Which of these 12 crystals of space group Pm has a Young's modulus of 137 GPa, within 10 GPa? I calculated the Young's modulus one candidate at a time with PET-OMat-S in UPET.

The table lists the volume per atom of each candidate, known from previous calculations.

```
candidate    volume per atom (Å³)
TaNi2PtSi4                 14.336
Ga5InSb3P3                 26.106
Cu2Ag3PdSn2                17.251
Zr3Hf3C2N4                 12.213
In3BP4                     22.136
AlBSbAs                    21.268
HfNi3Si3Ge                 13.779
Nb2Mo2Se5S                 19.591
HfTaN                      14.334
AlIn7AsN7                  16.668
Mn3CoB4                     8.207
Hf3Ti2CrN6                 10.583
```

For crystals of space group Pm, previous results show the Young's modulus is mostly lower where the volume per atom is larger. We use this to pick the next candidate. Ga5InSb3P3 goes first and comes out at 84 GPa. Too low. Going to a smaller volume per atom, I picked In3BP4 (22.136 Å³), which gives 58 GPa. With In3BP4, the result moved off target despite its volume per atom. The search goes on. Nb2Mo2Se5S follows, chosen for its smaller volume per atom of 19.591 Å³. Result: 90 GPa. A straight line through the last two results puts the target at a volume per atom of about 15.853 Å³. Among the remaining candidates, AlIn7AsN7 comes nearest, at 16.668 Å³. It gives 119 GPa. A linear estimate from the two most recent results suggests a volume per atom of approximately 14.854 Å³. The nearest remaining candidate is TaNi2PtSi4, with 14.336 Å³, which yields 132 GPa. This result fits, so this crystal is the answer and the search ends.